**Finding the strain along [010] under uniaxial stress that gives ZrHfTi2O8 (C222) the density we want**

At which strain along [010] under uniaxial stress does ZrHfTi2O8 (C222) reach a density of 5.37 g/cm³, within 0.01 g/cm³? We answer that by running PET-MAD-S 1.6 calculations in UPET 0.3.1. We can only run it at -3, -1.5, 0, +1.5 and +3 %, so those are the settings to pick from.

Our first run is at 0 %, and it comes out at 5.34 g/cm³.

The value so far is too low, and we know that stretching a crystal usually lowers its density. That points us to -3 %, which gives 5.41 g/cm³.

If you draw a straight line through the last two points, it reaches the target near -1.3 %. So we go to -1.5 %, the closest available, and get 5.37 g/cm³.

That lands inside the tolerance around the target of 5.37 g/cm³, so we stop.

Putting all of those runs in one place, in order, gives the following table.

```
strain (%)	density (g/cm³)
0	5.34
-3	5.41
-1.5	5.37
```